**Looking for the right band gap among crystals of four elements**

Here the goal is a band gap of 4.264 eV, to within 0.100 eV, and the candidates are 10 crystals of four elements. Using PBEsol in GPAW 26.7.0, we calculate them one at a time. For the geometry, an earlier relaxation with PBE was used.

The table below gives the mean atomic mass, which is known for all candidates:

```
candidate            mean atomic mass (u)
Ti2Ni3PtSi2 (Pm)                    65.38
ZnCrAlS4 (Imma)                     38.94
Al6Co2AgIr3 (P-3m1)                 80.36
GaIn2SbAs2 (Imm2)                   95.16
ScAl5WO12 (P1)                      29.25
Ga7InAs3P5 (Cm)                     61.41
Ca2ZrTiO6 (I4/m)                    31.52
ZrHfPb2O6 (P4/mmm)                  78.01
Sr2TiPbO6 (Amm2)                    52.63
Sc2SiGeO7 (Cm)                      27.51
```

Past results for crystals of four elements point the way, since a higher mean atomic mass in these crystals has mostly come with a smaller band gap.

1. Al6Co2AgIr3 goes first, and its band gap comes out at 0.000 eV.
2. The result is below the target, so we turn to a crystal with a lower mean atomic mass, namely Sc2SiGeO7 (27.51 u), which gives 4.327 eV.

With this result, the search is over: this is the crystal we wanted, found after two runs.